Screening crystals of four elements for a target density

This search aimed to find, among 10 crystals of four elements, one whose density came within 0.1 g/cm³ of 5.5 g/cm³. Each candidate was calculated in turn with PBE+D3(BJ) using the unnamed plane-wave code.

The search made use of the mean atomic mass, known for every candidate, as listed in the following table.

| candidate | structure | mean atomic mass (u) |
|---|---|---|
| Ta3NbSeS7 | P3m1 | 78 |
| TaMo2SnSe8 | P-6m2 | 94 |
| LiGaSeS | P3m1 | 47 |
| ZrWTe2S2 | P-6m2 | 99 |
| Zr2TeSeS2 | P3m1 | 76 |
| TaWSe2S2 | P3m1 | 98 |
| ZnCdSn2O6 | R3 | 51 |
| Bi3SbTe3Se3 | R3m | 137 |
| AlGaTeSe | P3m1 | 76 |
| ZrTiN2Cl2 | Pmm2 | 40 |

Previous results for crystals of four elements indicated that the mean atomic mass and the density mostly rose together, with a higher mean atomic mass usually meaning a higher density. This informed the selection. The search began with ZnCdSn2O6, which gave 6.9 g/cm³. This was too high, so a crystal with a lower mean atomic mass was tried next: ZrTiN2Cl2, with a mean atomic mass of 40 u. It gave 3.6 g/cm³. Based on a linear estimate from the last two results, the target corresponded to a mean atomic mass of about 46 u. Next came LiGaSeS, the nearest remaining candidate (47 u), which gave 3.8 g/cm³. The search ended without a match. Based on the results and the rule that guided the search, the wanted crystal should have had a mean atomic mass between 47 u and 51 u, but none of the untried candidates fell in that range. The closest result was that of ZnCdSn2O6, at 6.9 g/cm³.